Locating the pressure at which HfSn3O8 (Pmmm) attains a target minimum direct gap

Calculations with PBEsol, performed in GPAW, are used to determine the pressure at which the minimum direct gap of HfSn3O8 (Pmmm) equals 1.09 eV to within 0.01 eV. Calculations are available only at the following settings: 0, 1.5, 3, 4.5 and 6 GPa.

At 4.5 GPa, the initial calculation yields 1.19 eV.

The value is too high. Since one run alone does not indicate the direction, a further calculation is performed at 3 GPa. It yields 1.14 eV.

A linear estimate from the last two runs places the target near 1.5 GPa. The closest setting available is 1.5 GPa, which yields 1.09 eV.

The result lies within the tolerance, so the search is concluded.